At what share of Si replaced by Sn does the lattice parameter b of Si3GeO8 (P2/m) come to 2.720 Å, within 0.020 Å? This is answered by calculations with PBEsol, carried out in the unnamed code. Calculations exist at 0, 33.3, 66.7 and 100 %. Settings in between were not run.

The search starts at 100 %, where the result is 3.141 Å. The search started at one end of the available settings. That first value is too high, so the remaining candidates all lie on one side, and 33.3 % comes next. Its result is 2.866 Å.

Since the last step did not go far enough, 0 % is tried next, and it gives 2.730 Å. Since this falls within the tolerance, the search is complete.